This section describes how I searched 8 crystals with the rock-salt structure that contain arsenic for an elastic constant C12 of 27 GPa (within 1 GPa), computing the elastic constant C12 for each candidate in turn with PET-OMAD-S in UPET 0.3.1. From earlier calculations, I have the following values of mean nearest-neighbour distance for the candidates.

```
candidate  mean nearest-neighbour distance (Å)
GaAs                                     2.653
YAs                                      2.875
SnAs                                     2.855
TaAs                                     2.608
InAs                                     2.828
HfAs                                     2.679
TiAs                                     2.561
AlAs                                     2.621
```

For crystals with the rock-salt structure that contain arsenic, earlier calculations show that the elastic constant C12 mostly falls as the mean nearest-neighbour distance rises: a larger mean nearest-neighbour distance usually comes with a lower elastic constant C12. This guided my choice.

1. The first candidate is TiAs, whose elastic constant C12 comes out as 41 GPa.
2. Since the result exceeds the target, the next candidate has a larger mean nearest-neighbour distance. I took GaAs (2.653 Å) and obtained 31 GPa.
3. From a linear estimate based on the last two results, the target corresponds to a mean nearest-neighbour distance near 2.690 Å. The closest remaining candidate is HfAs, with 2.679 Å. Its result is 40 GPa.
4. Contrary to expectation, HfAs ends up further from the target, a reminder that the mean nearest-neighbour distance is not all that counts. I continued from this point. To bring the result down, I turned to InAs, which has a larger mean nearest-neighbour distance of 2.828 Å. Its result is 27 GPa.

With this result, the crystal meets the target value 27 GPa, and no further candidates were needed.